**Identifying a crystal with a required work function among films that contain molybdenum**

We sought, among 13 films that contain molybdenum, a crystal with a work function of 3.741 eV, within 0.050 eV. The work function was calculated for one candidate at a time with PBEsol in VASP 6.6.1. Each candidate's mean nearest-neighbour distance is already known from earlier calculations, and the values are tabulated as follows.

| candidate | crystal structure | film | mean nearest-neighbour distance (Å) |
|---|---|---|---|
| NiMo(101) | P4/mmm | 12.8 Å | 2.555 |
| WMo(110) | CsCl type | 11.1 Å | 2.663 |
| LiMoC2(11-20) | R-3m | 9.2 Å | 2.001 |
| HfMoSi(100) | Pnma | 10.4 Å | 2.549 |
| Ta2NbMo3(010) | – | 14 Å, Nb at the surface | 2.715 |
| Mo2C(001) | Pbcn | 7.8 Å | 2.059 |
| Ta2WMo2(010) | Fmmm | 9.1 Å | 2.703 |
| Nb3MoCN2(100) | I4mm | 4.4 Å | 2.100 |
| NbMo2(010) | Fmmm | 6.8 Å | 2.700 |
| W2Mo(010) | Fmmm | 11.1 Å | 2.667 |
| MoAs2(100) | C2/m | 11.8 Å | 2.543 |
| TiMo(110) | CsCl type | 6.6 Å | 2.664 |
| Ta2MoCN2(010) | Amm2 | 13.6 Å | 2.030 |

The choice of the next candidate draws on earlier results for films that contain molybdenum, in which a larger mean nearest-neighbour distance was mostly accompanied by a larger work function.

The first calculation, for W2Mo(010), yields a work function of 4.773 eV. As the result exceeds the target, we turned to Mo2C(001), whose mean nearest-neighbour distance is smaller (2.059 Å). The calculated value is 3.745 eV. The calculation for Mo2C(001) yields 3.745 eV, satisfying the target. This concluded the search after two runs.